**A target density among crystals of three elements**

Which of 12 crystals of three elements has a density of 7.417 g/cm³, within 0.100 g/cm³, is determined by calculating the density for one candidate at a time with LAK in VASP. Values of mean atomic mass, already known, are tabulated for the candidates below.

| candidate | structure | mean atomic mass (u) |
|---|---|---|
| Ru4AsP | P4mm | 85.0 |
| BaTiO3 | Amm2 | 46.6 |
| ZnSnN2 | Pmn2_1 | 53.0 |
| AgBiF4 | Pmn2_1 | 65.5 |
| ZrTiSi2 | Cmmm | 48.8 |
| YAl5N6 | C2/m | 25.7 |
| Pb2TeSe | P4/mmm | 155.2 |
| SiGe2Pb | I-42d | 95.1 |
| MgSiN2 | I-42d | 20.1 |
| Na2MgPb | P6_3/mmc | 69.4 |
| CdHg3Se4 | R3m | 128.8 |
| Ga2In3P5 | I-4m2 | 63.9 |

Among crystals of three elements, a higher mean atomic mass has mostly gone with a higher density in earlier results. The choice of candidate is guided by this.

1. The density of SiGe2Pb, taken first, comes out as 5.770 g/cm³.
2. A higher mean atomic mass is sought because the last value is too low. The candidate CdHg3Se4 (128.8 u) is taken and gives 6.850 g/cm³.
3. By linear estimate, the target corresponds to a mean atomic mass of about 146.5 u. The next candidate is therefore Pb2TeSe, whose mean atomic mass is 155.2 u. It gives 7.461 g/cm³.

The crystal sought is thereby found, and no further candidates are examined.